The aim here is to find the strain along [0001] under uniaxial stress at which the density of Fe8Ni3Pt (P-3m1) reaches 9.82 g/cm³ within 0.01 g/cm³, using PBEsol calculations in VASP. Runs are available at -1.5, -0.75, 0, +0.75 and +1.5 % and at no other settings, which means the setting in question can only be one of these.

The search begins at 0 %, where the result is 9.76 g/cm³.

It is known that stretching a crystal usually lowers its density. With the current value too low, this pointed the search toward −1.5 %, and the run there gave 9.83 g/cm³. This satisfies the tolerance, and the search is complete.